## Lattice parameter a of CoNi3Si3Ge (Pm) as a function of pressure

We sought the pressure at which the lattice parameter a of CoNi3Si3Ge (Pm) reaches 5.187 Å within 0.002 Å, using PBEsol calculations in VASP. Calculations are available only at the following settings: 0, 1.5, 3 and 6 GPa.

The search started at 0 GPa with a result of 5.207 Å.

It is known that pressure usually shortens the lattice parameters. As the value so far was too high, the search moved to 3 GPa, where the result was 5.187 Å.

The tolerance is thus satisfied, and the search terminates after two runs.